**Finding a target change in volume per atom among sodium-doped crystals**

We search 11 sodium-doped crystals for a change in volume per atom of 5.5 %, within 0.1 %, calculating one candidate at a time with PBEsol in VASP 6.6.1.

Earlier calculations give the distance to the site's neighbours of each candidate:

| candidate | crystal structure | defect | mean distance to neighbours (Å) |
|---|---|---|---|
| InCuSe2 | I-42d | Na-doped, cell of 32 atoms | 2.731 |
| Cu2ZnSnS4 | I-4 | Na-doped, cell of 32 atoms | 2.572 |
| LiHf2BiO6 | R3 | Na-doped, cell of 40 atoms | 2.466 |
| ZrHfCN | P3m1 | Na-doped, cell of 36 atoms | 2.404 |
| Mg5ZnO6 | Cmmm | Na-doped, cell of 48 atoms | 2.225 |
| K2SnCl6 | P2_1/c | Na-doped, cell of 36 atoms | 3.156 |
| SrZrPI | R3m | Na-doped, cell of 28 atoms | 2.819 |
| KBrO3 | R3m | Na-doped, cell of 35 atoms | 2.870 |
| Li2O | antifluorite | Na-doped, cell of 24 atoms | 2.128 |
| SrB6 | Pm-3m | Na-doped, cell of 56 atoms | 3.065 |
| MgFe2SnO6 | R3 | Na-doped, cell of 40 atoms | 2.265 |

For sodium-doped crystals, earlier results link a larger distance to the site's neighbours to a smaller change in volume per atom in most cases. We let this steer the search.

First we calculate Na-doped LiHf2BiO6, which gives a change in volume per atom of 1.0 %.

Since the value lies below the target, we move to a smaller distance to the site's neighbours and take Na-doped Mg5ZnO6, at 2.225 Å. It yields 0.5 %.

The result for Na-doped Mg5ZnO6 moves away from the target, against the rule of thumb, so the distance to the site's neighbours does not decide everything. Since the value lies below the target, we move to a smaller distance to the site's neighbours and take Na-doped Li2O, at 2.128 Å. It yields 5.6 %.

This is the crystal we are looking for, so the search stops here.